**Volume per atom of AlInSbP (Pmm2) as a function of pressure**

For AlInSbP (Pmm2), the volume per atom is to be brought to 21.17 Å³ within 0.03 Å³ by choosing the pressure. Runs use PBEsol in VASP 6.6.1. The available settings are 0, 0.5, 1, 1.5 and 2 GPa, and no others.

First run at 1 GPa: the result is 21.32 Å³. 2 GPa is tried next because the value so far is too high and pressure lowers the volume per atom. The result is 21.03 Å³.

On a linear estimate the target lies at about 1.52 GPa. The nearest setting that can be used is 1.5 GPa. It gives 21.18 Å³. The result is within the tolerance. The search is complete after three runs.